Al (fcc): adjusting the shear strain between [001] and [110] to obtain a set mean nearest-neighbour distance

The question was at which shear strain between [001] and [110] Al (fcc) would have a mean nearest-neighbour distance of 2.830 Å, to within 0.002 Å. Calculations with EAM in LAMMPS 22 Jul 2025 were used to answer it. The only settings at which runs could be carried out were 0, +1.12, +2.25 and +3.38 %.

At 0 %, the first calculation gave 2.864 Å. Since the first run had been at the end of the available settings and its value was too high, the remaining candidates all lay on one side. Running +2.25 % next gave 2.841 Å. The last two runs, joined by a straight line, pointed to about +3.3 %. Since the nearest available setting was +3.38 %, the run was made there. It gave 2.830 Å. Since this lay within the tolerance, no further runs were needed, and three runs had been made in total.